# Transverse strain of Zn4SiGe3N8 (P1) as a function of strain along [010] under uniaxial stress

The aim is to find the strain along [010] under uniaxial stress at which Zn4SiGe3N8 (P1) has a transverse strain of 0.6 % to within 0.1 %. Each run is an r2SCAN+D3(BJ) calculation in the unnamed code. No settings other than -2.4, -1.2, +1.2 and +2.4 % can be run.

Starting from −1.2 % gives 0.3 %.

Because a crystal that is stretched in one direction usually shrinks across it, a value that is too low points to −2.4 % as the next setting. That run gives 0.6 %. This meets the target within the tolerance, which ends the search.